At which share of Ge replaced by Si does the density of Ge (diamond) come to 4.58 g/cm³, to within 0.10 g/cm³? We answer this question with PBEsol calculations in GPAW. Calculations are available only at the following settings: 0, 25, 50, 87.5 and 100 %.

Starting at 87.5 %, we obtain 2.73 g/cm³.
This value is too low. One run alone cannot show which way to go, so we next calculate at 50 %, with the result 3.90 g/cm³.
A linear estimate from the last two results places the target near 28 %. We therefore run at 25 %, the nearest setting available, and obtain 4.60 g/cm³.
This agrees with the target within the tolerance, and the search concludes.